## Screening films that contain potassium for a chosen ionisation energy

The question is which of 16 films that contain potassium has an ionisation energy of 4.577 eV. A tolerance of 0.200 eV is allowed. Each candidate is calculated one at a time with PBE in ABINIT 10.8.3. The band gap of every candidate is known from earlier calculations. It is shown below.

| candidate | crystal structure | film | band gap (eV) |
|---|---|---|---|
| K3P(0001) | P6_3/mmc | 5.1 Å | 0.252 |
| KAlBrF3(100) | – | 7 Å, Br at the surface | 4.444 |
| KBH4(110) | F-43m | 9.4 Å | 5.296 |
| KAlF4(100) | – | 7 Å, F at the surface | 6.374 |
| KBr(001) | rock salt | 10.1 Å | 4.263 |
| KCaCO3F(11-20) | P-6m2 | 10.3 Å | 3.976 |
| KNa2F3(001) | – | 8 Å, Na at the surface | 4.722 |
| RbKS(111) | – | 9 Å, K at the surface | 1.872 |
| Rb2KF3(001) | – | 8 Å, Rb at the surface | 4.686 |
| KCl(110) | CsCl type | 13.6 Å | 4.207 |
| KI(110) | CsCl type | 9.2 Å | 2.969 |
| KAlClF3(100) | – | 7 Å, Cl at the surface | 5.115 |
| KF(001) | rock salt | 13.6 Å | 5.166 |
| KAlHF3(100) | – | 7 Å, H at the surface | 5.577 |
| K3I2Br(10-10) | P-3m1 | 17.2 Å | 3.172 |
| K4Na2Te3(110) | – | 8 Å, K at the surface | 1.775 |

We limit the rule to films that contain potassium. For these, earlier results show that a larger band gap mostly means a higher ionisation energy. The next candidate is chosen accordingly.

1. The search begins with K3P(0001). It gives 2.083 eV.
2. The value falls short of the target. We pick a larger band gap. K3I2Br(10-10) has 3.172 eV and yields 4.646 eV.

K3I2Br(10-10) meets the target with 4.646 eV. The search took two runs.